# Looking through crystals of space group P6_3/mmc for a given band gap

Here we search among 8 crystals of space group P6_3/mmc for one with a band gap of 1.54 eV, within 0.06 eV. Each candidate is calculated in turn with vdW-DF3-opt2 in Quantum ESPRESSO 7.5. The table below gives the volume per atom for each candidate, as obtained in earlier calculations.

```
candidate,volume per atom (Å³)
AlAgO2,11.18
GaInS3,21.36
WS2,17.86
GaInSe3,24.98
Ti2Al,16.25
InAgO2,14.88
MoS2,17.77
GaInO3,11.69
```

Previous results for crystals of space group P6_3/mmc point to a simple trend, in which those with a larger volume per atom mostly have a smaller band gap. The choice of candidates follows this trend.

For the first candidate, GaInSe3, the calculation gives 0.00 eV.

That is too low, so next comes a crystal with a smaller volume per atom: InAgO2, whose volume per atom is 14.88 Å³. It gives 0.29 eV.

Too low, so we move to a smaller volume per atom and try AlAgO2 (11.18 Å³). Its result is 1.50 eV.

So this is the crystal in question, and no further candidates need to be checked.